Among 13 crystals of space group P-43m, a crystal with an effective electron mass of 0.254 mₑ is sought, with a tolerance of 0.020 mₑ. Each candidate is calculated in turn, using PBE in Quantum ESPRESSO. The minimum direct gap of each candidate is known from earlier calculations. The following table lists these values.

```
candidate,minimum direct gap (eV)
Li7AgO4,2.527
TaCu3Te4,1.567
GaB3P4,0.402
Al4P3N,0.611
Zn4TeSe3,0.939
Mg4HfN4,2.626
SnC7,1.462
NaLi7O4,4.442
GaIn3P4,0.616
GaAl3N4,3.325
Li4SO,2.986
Y3GaN4,0.435
Al4SbAs3,0.738
```

The choice of candidates rests on earlier results for crystals of space group P-43m. In these, the effective electron mass is mostly larger where the minimum direct gap is larger. The first candidate is TaCu3Te4. Its effective electron mass comes out as 1.002 mₑ. Since the result lies above the target, a crystal with a smaller minimum direct gap is taken next: GaB3P4, at 0.402 eV, which gives 0.250 mₑ. The result meets the target of 0.254 mₑ within the tolerance. This crystal is the one sought, and the search ends after two runs.